Among 13 crystals that contain arsenic, one with a formation energy of −0.136 eV/atom, within 0.020 eV/atom, is to be found. Candidates are calculated one at a time with PBEsol+D3(BJ) in VASP.

Listed below is the mean atomic mass of each candidate, known beforehand.

```
candidate          mean atomic mass (u)
In2AsP (P3m1)                      83.9
Al4As3P (Pmm2)                     45.5
Al4SbAs3 (P-43m)                   56.8
Al4AsP3 (P-43m)                    34.5
Al4As3P (Amm2)                     45.5
Al2In4As5P (P3m1)                  76.6
In4SbAs3 (P-43m)                  100.7
Mg2AsN3 (Cmc2_1)                   27.6
As2TeC2 (P-3m1)                    60.3
Al2In2SbAs3 (Pm)                   78.8
Ga4SbAs3 (P-43m)                   78.2
ZnCdAsBr (R3m)                     83.2
In4As3P (Amm2)                     89.4
```

Earlier results for crystals that contain arsenic show that those with a higher mean atomic mass mostly have a higher formation energy. This was used to guide the choice.

For Al4AsP3, taken first, the formation energy is −0.470 eV/atom. Below target, so the next candidate has a higher mean atomic mass: Al4SbAs3 at 56.8 u, giving −0.251 eV/atom. The last two results, joined by a straight line, point to a mean atomic mass of about 68.5 u. Nearest among those left is Al2In4As5P (76.6 u), which gives −0.187 eV/atom. From a straight line through the two latest results, a mean atomic mass of about 92.4 u is expected to meet the target. In4As3P, with 89.4 u, is nearest among the remaining ones. Result: −0.125 eV/atom. The crystal sought has been found.